Screening crystals of space group R3m that contain fluorine for a chosen band gap

Goal: find, among 10 crystals of space group R3m that contain fluorine, one with a band gap of 4.565 eV (±0.100 eV). Each candidate is calculated in turn with PBE in CP2K 2026.2. Earlier calculations give the volume per atom of each candidate:

```
candidate     volume per atom (Å³)
Cs2GaTlBr3F3                 29.98
Cs2GaTlCl3F3                 27.14
BaSnO2F2                     15.82
SrHfO2F2                     13.59
CaHfO2F2                     12.46
Cs2GaTlI3F3                  37.18
BaHfO2F2                     14.99
HfZnO2F2                     11.34
BaZrO2F2                     15.35
LiCuBrF                      18.37
```

For crystals of space group R3m that contain fluorine, previous calculations show volume per atom and band gap mostly moving in opposite directions: a larger volume per atom, a smaller band gap. The choice follows from that.

BaZrO2F2 goes first and gives a band gap of 4.077 eV.

Fell short. Next, CaHfO2F2, whose volume per atom is smaller at 12.46 Å³, gives 4.623 eV.

It matches 4.565 eV, which ends the search after two runs.